# Finding the biaxial strain in the (0001) plane that gives TiCd2SnO6 (R3) the in-plane stress we want

Our task is to find the biaxial strain in the (0001) plane at which TiCd2SnO6 (R3) has an in-plane stress of 5.4 GPa, within 0.5 GPa. We shall do this by running r2SCAN calculations in VASP. Runs are possible at -1.6, -0.8, +0.8 and +1.6 %, and at no other settings in between or beyond these.

The first run, at -1.6 %, gives -5.2 GPa.

So far the value is too low. Since more stretching needs more tensile stress, the next setting to try is -0.8 %, which gives -2.6 GPa.

The last two runs define a straight line, which crosses the target near +1.66 %. The closest setting on offer is +1.6 %. It gives 5.1 GPa.

This lies within the tolerance, so the search is finished after three runs.

To sum up, the following table gathers the runs described so far, listed in the order in which they were done.

| strain (%) | in-plane stress (GPa) |
|---|---|
| -1.6 | -5.2 |
| -0.8 | -2.6 |
| 1.6 | 5.1 |